Which of 11 crystals that contain zinc comes to a band gap of 0.75 eV, give or take 0.09 eV? To find out, PBE+D3 calculations in VASP are run for one candidate at a time.

Earlier calculations have already provided the mean nearest-neighbour distance of every candidate, summarised in the table that follows.

| candidate | mean nearest-neighbour distance (Å) |
|---|---|
| ZnAu (CsCl type) | 2.741 |
| Sr2ZnP2 (Ibam) | 2.716 |
| Mg3ZnO4 (Cmmm) | 2.103 |
| Zn2AgAu (Heusler) | 2.734 |
| ZnTe (wurtzite) | 2.643 |
| Zn4Te2SeS (Pmm2) | 2.459 |
| ZnHgTeSe (Pmm2) | 2.581 |
| Zn3CdTe4 (Amm2) | 2.667 |
| MgZnO2 (Cmmm) | 1.961 |
| ZnSiN2 (R-3m) | 1.989 |
| MgZnTe2 (P3m1) | 2.690 |

The choice is guided by earlier results for crystals that contain zinc, in which the band gap mostly falls as the mean nearest-neighbour distance rises.

The first candidate is Zn3CdTe4, with a calculated band gap of 0.93 eV.

As the result is too high, the search moves to a larger mean nearest-neighbour distance and takes Sr2ZnP2 (2.716 Å), which comes out at 0.75 eV.

The value is close enough to the target of 0.75 eV, so the search ends with this crystal.